## Control of mean nearest-neighbour distance in ZnSn3O4 (R3m) by pressure

We determine the pressure at which the mean nearest-neighbour distance of ZnSn3O4 (R3m) reaches 2.1510 Å to within 0.0004 Å, using rev-vdW-DF2 calculations in VASP. The search is restricted to the discrete settings 0, 0.5, 1 and 2 GPa.

The search begins at 0 GPa, where the value is 2.1530 Å.

The result to date is too high. It is established that pressure usually brings the atoms closer together, so the search continues with 1 GPa, for which a value of 2.1487 Å is obtained.

A straight line through the last two runs reaches the target at approximately 0.47 GPa. The nearest available setting, 0.5 GPa, gives 2.1510 Å.

The result agrees with 2.1510 Å to within the tolerance, so the search ends here, after three runs in total.